To find which of 8 crystals of four elements comes within 0.9 Å³ of a volume per atom of 12.4 Å³, I ran r2SCAN in VASP 6.6.1 for one candidate at a time. For every candidate, the mean atomic mass is known in advance:

<table>
<tr><th>candidate</th><th>mean atomic mass (u)</th></tr>
<tr><td>ZrWSiC (R3m)</td><td>78.8</td></tr>
<tr><td>Rb2AgSbBr6 (Fm-3m)</td><td>88.0</td></tr>
<tr><td>Cu2ZnSnSe4 (Amm2)</td><td>78.4</td></tr>
<tr><td>AlInCu2O4 (P2/m)</td><td>41.6</td></tr>
<tr><td>LaTaPb2O6 (P4/mmm)</td><td>83.0</td></tr>
<tr><td>Mg3Zn3Cd2O8 (Cm)</td><td>38.9</td></tr>
<tr><td>La2YAl3O9 (P4/mmm)</td><td>39.4</td></tr>
<tr><td>Cs2AgSbBr6 (Fm-3m)</td><td>97.5</td></tr>
</table>

The choice of candidates rests on earlier results for crystals of four elements: those with a higher mean atomic mass mostly have a larger volume per atom.

1. The first candidate is Rb2AgSbBr6, with a volume per atom of 34.8 Å³.
2. That is too high, so the next candidate has a lower mean atomic mass: Mg3Zn3Cd2O8, at 38.9 u. It gives 12.9 Å³.

So this crystal is the one that was wanted, and no further candidates need to be checked.